Among 9 crystals that contain zinc, one is sought whose volume per atom lies within 0.900 Å³ of 10.019 Å³. The volume per atom is obtained candidate by candidate from r2SCAN calculations in VASP. The following table gives the known mean atomic mass of every candidate.

<table>
<tr><th>candidate</th><th>mean atomic mass (u)</th></tr>
<tr><td>ZnCd2Hg3Te6 (P3m1)</td><td>138.1</td></tr>
<tr><td>TiZnCl6 (R-3)</td><td>40.7</td></tr>
<tr><td>Zn2Cd2TeSe2S (P2)</td><td>84.1</td></tr>
<tr><td>Zn2HgS3 (R3m)</td><td>71.3</td></tr>
<tr><td>Zn2TeS (R3m)</td><td>72.6</td></tr>
<tr><td>Zn2Cd3HgTe6 (Cm)</td><td>119.5</td></tr>
<tr><td>ZnCdSi2O6 (R3)</td><td>33.0</td></tr>
<tr><td>Zn2GaAgS4 (I-42m)</td><td>54.6</td></tr>
<tr><td>MgZnO2 (P4mm)</td><td>30.4</td></tr>
</table>

For crystals that contain zinc, earlier calculations indicate that the volume per atom is mostly larger where the mean atomic mass is higher. The selection of candidates follows this trend.

The search begins with TiZnCl6, which gives 21.891 Å³.

The value lies above the target, so MgZnO2, whose mean atomic mass of 30.4 u is lower, is calculated next, giving 9.527 Å³.

That result is within the tolerance, and this crystal is therefore the one sought.